One at a time, candidates from 8 crystals of space group R3m are calculated with r2SCAN in VASP 6.6.1, until one shows a minimum direct gap of 1.29 eV within 0.06 eV. All structures used here had previously been relaxed with PBEsol. Below, each candidate is listed with its mean atomic mass, which is known beforehand.

```
candidate	mean atomic mass (u)
Na2Li2TeO	33.91
Na2Li2SO	17.99
Na2Li2SeO	25.81
Hf2NiPtSn2	141.36
LiSbSO	44.19
Zn3Be2SeS4	42.14
Zr2HfTiO8	44.73
AlGa4P5	46.07
```

For crystals of space group R3m, earlier results suggest that the minimum direct gap is mostly smaller where the mean atomic mass is higher. The choice of candidates follows this trend.

The calculation for Na2Li2TeO, the first candidate, gives 1.60 eV. The result is above the target. The next candidate, AlGa4P5, has a higher mean atomic mass of 46.07 u and gives 2.20 eV. Contrary to the rule of thumb, AlGa4P5 took the value further from the target. The mean atomic mass is evidently not the only factor, and the search goes on. Since the value is too high, the search turns to a higher mean atomic mass, choosing Hf2NiPtSn2 (141.36 u). It gives 1.31 eV. With this result the target is met, and the search among the crystals is complete.